Which biaxial strain in the (10-10) plane gives Al3Cu2 (P-3m1) the mean nearest-neighbour distance I wanted

At what biaxial strain in the (10-10) plane does Al3Cu2 (P-3m1) reach a mean nearest-neighbour distance of 2.4729 Å, within 0.0030 Å? I worked it out with PBEsol calculations in VASP 6.6.1. Keep in mind that I can only compute at -1.6, -0.8, 0, +0.8 and +1.6 %.

I started at +1.6 % and got 2.4866 Å.
At this point the value is too high. Since stretching a crystal usually moves its atoms apart, I moved to 0 %, which gave 2.4581 Å.
A straight line through the last two runs reaches the target at about +0.83 %. The nearest setting I can use is +0.8 %, which gives 2.4726 Å.
That is within the tolerance, so I stopped there.